Runs with MACE-MPA-0+D3(BJ) in MACE search for the biaxial strain in the (100) plane that brings the density of BiSb3Te5Se (Cm) to 6.785 g/cm³, within 0.008 g/cm³. At -2.4, -1.2, 0, +1.2 and +2.4 % a run is possible, and at no other setting.

Starting at +2.4 % yields 6.766 g/cm³. So far the result is too low, and stretching a crystal usually lowers its density. That points to 0 %, which gives 6.861 g/cm³.

The target lies between the results at 0 % and +2.4 %. So +1.2 %, between them, comes next. It gives 6.807 g/cm³. The search ends without a match. Between the neighbouring settings +1.2 % and +2.4 % the target of 6.785 g/cm³ is crossed, yet both results miss the tolerance. +2.4 % comes closest, at 6.766 g/cm³. Linear interpolation puts the target near +1.8 %.